# Selecting among crystals of space group P2_1/m by minimum direct gap

This search covered 12 crystals of space group P2_1/m and sought a minimum direct gap of 1.4 eV, within 0.2 eV. Each candidate was calculated individually with PBEsol using VASP 6.6.1.

The previously known mean atomic mass of the candidates is tabulated below.

```
candidate  mean atomic mass (u)
ZnSnO2                    54.02
LuTa3O9                   66.29
BaZrAl2O6                 37.85
KClO3                     24.51
CsClO3                    43.27
La2Si2O7                  40.54
SrSn2O3                   62.17
RbSO2F                    33.70
RbClO3                    33.78
NaClO3                    21.29
LuScO3                    53.58
Sn2PbO3                   82.10
```

For crystals of space group P2_1/m, earlier results indicated that the minimum direct gap was mostly smaller when the mean atomic mass was higher. The choice of candidates followed this trend. For BaZrAl2O6, calculated first, the minimum direct gap came out as 2.6 eV. This result was too high, so a crystal with a higher mean atomic mass was taken next: LuScO3, with 53.58 u, gave 4.1 eV. Contrary to the guiding tendency, the result for LuScO3 moved away from the target. Factors other than the mean atomic mass evidently played a role, and the search continued. As the result was too high, Sn2PbO3 followed, with a higher mean atomic mass of 82.10 u. It gave 1.5 eV. This crystal was therefore identified as the one sought, and the search ended after three runs.